Among 9 films with (110) faces that contain germanium, the aim was to find one with an ionisation energy of 4.79 eV, within 0.10 eV. Each candidate was calculated separately with PBEsol in the unnamed code. Earlier calculations had given the band gap for each candidate, as shown in the following table.

| candidate | crystal structure | film | band gap (eV) |
|---|---|---|---|
| TiNiGe(110) | half-Heusler | 11.9 Å | 0.147 |
| Ga2GeTe(110) | I-42d | 8.4 Å | 0.565 |
| Mg2Ge(110) | antifluorite | 13.5 Å | 0.338 |
| In2Ge2O7(110) | C2/m | 10.5 Å | 1.694 |
| ThGeO4(110) | I4_1/amd | 12.8 Å | 3.463 |
| Ge3Sn(110) | C2/m | 11.9 Å, H-capped | 0.438 |
| Zn2CuGeO4(110) | – | 8 Å, Ge at the surface | 0.394 |
| GeO2(110) | rutile | 9.4 Å | 1.365 |
| LiGe2N3(110) | Cmc2_1 | 14.3 Å | 2.526 |

Earlier results showed a trend for films with (110) faces that contain germanium: those with a larger band gap mostly had a higher ionisation energy. This guided which candidate was tried.

First, Ge3Sn(110) was calculated, giving an ionisation energy of 4.39 eV.

To bring the value up, a candidate with a larger band gap was needed. The choice was Ga2GeTe(110), at 0.565 eV, and its result was 4.62 eV.

The value was too low. The next candidate therefore had a larger band gap: GeO2(110), with 1.365 eV, which gave 7.66 eV.

After three runs, the search ended without a match. Based on the results so far and the rule that guided the search, the wanted crystal should have had a band gap between 0.565 eV and 1.365 eV, but none of the untried candidates fell in that range. The closest result was that of Ga2GeTe(110), at 4.62 eV.